# Which of the crystals that contain magnesium has the wanted Debye temperature

Among 12 crystals that contain magnesium, we looked for one with a Debye temperature of 329.15 K, within 10.00 K. The Debye temperature was calculated with PBEsol in VASP 6.6.1, candidate by candidate.

Each candidate came with a known mean atomic mass, shown below.

```
candidate            mean atomic mass (u)
BaMgGa3 (I-4m2)                        74
MgZnHF3 (Cmcm)                         25
MgZn2Se3 (P-3m1)                       65
Mg4ZnO5 (I4/mmm)                       24
MgAl4HgO8 (F-43m)                      33
MgCdGe2P4 (I-4)                        51
MgZnHgS3 (P3m1)                        64
Ca2MgCd3Sb4 (Cm)                       93
K2MgO2 (Immm)                          27
Na4Mg3ZnAs4 (I-42m)                    44
Mg6Sb3As (R-3m)                        59
MgCdTe2 (P-4m2)                        98
```

We relied on a trend seen in crystals that contain magnesium. Where the mean atomic mass was higher, the Debye temperature was mostly lower. The next candidate was picked on that basis. First came BaMgGa3. Its Debye temperature was 288.38 K. Below the target. A crystal with a lower mean atomic mass was needed. We took MgZn2Se3 (65 u), which gave 330.79 K. This was the one. It met the target of 329.15 K, and the search ended after two runs.